Among 9 crystals that contain gadolinium, a crystal with a maximum atomic spin moment of 7.06 μB, within 0.01 μB, was sought. Candidates were calculated one after another with PBE+U in VASP. Values of the volume per atom, taken from earlier calculations, were available for all candidates and are listed below.

| candidate | structure | volume per atom (Å³) |
|---|---|---|
| Gd4AlCo | F-43m | 25.6 |
| Gd5NiBi3 | P6_3/mcm | 27.9 |
| LiGdF4 | Cmcm | 13.2 |
| GdInSe2O | P4/nmm | 22.2 |
| Gd4Ga12Pt | Im-3m | 19.3 |
| Gd6Al23B | I4/mmm | 19.0 |
| Ba2GdRuO6 | C2/m | 15.2 |
| Gd2NiAs2 | P6_3/mmc | 21.5 |
| K3GdAs2S8 | C2/c | 29.4 |

Among crystals that contain gadolinium, a larger volume per atom had mostly gone with a larger maximum atomic spin moment in earlier results, and the candidates were chosen accordingly. The first candidate, Gd2NiAs2, gave a maximum atomic spin moment of 6.90 μB. Since the value was below the target, the search moved to a larger volume per atom with Gd5NiBi3, at 27.9 Å³, which gave 7.17 μB. A straight line through the last two results put the target at a volume per atom of about 25.3 Å³. Of the remaining candidates, Gd4AlCo (25.6 Å³) came nearest and gave 7.06 μB. This was the crystal that had been looked for, and the search ended.